Runs with PBE in Quantum ESPRESSO determine at which pressure the lattice parameter a of Nb3Si (Pm-3n) equals 5.0927 Å, within 0.0030 Å. The search is limited to the settings 0, 2, 4, 6 and 8 GPa.

The first run, at 0 GPa, gives 5.1105 Å. Because pressure usually shortens the lattice parameters, a result that is too high points to 4 GPa as the next setting. That run gives 5.0744 Å.

A straight line through the last two runs reaches the target at about 2.0 GPa. The nearest available setting is 2 GPa, which gives 5.0921 Å. This value falls within the tolerance, and the search concludes.